To find out at which biaxial strain in the (0001) plane the mean nearest-neighbour distance of Zn5Te3Se2 (R3m) equals 2.5171 Å to within 0.0010 Å, a series of Stillinger-Weber calculations was run in LAMMPS. Only the settings -3.6, -2.4, -1.2 and 0 % were available for the runs.

A first run was made at -1.2 % and gave 2.5293 Å. It is known that stretching a crystal usually moves its atoms apart. As the current value was too high, this pointed towards -2.4 %, and that run returned 2.5227 Å. From a linear estimate based on the last two runs, the target should be reached at about -3.4 %. Running at the nearest available setting, -3.6 %, gives 2.5176 Å. That is within the tolerance, so this run concluded the search.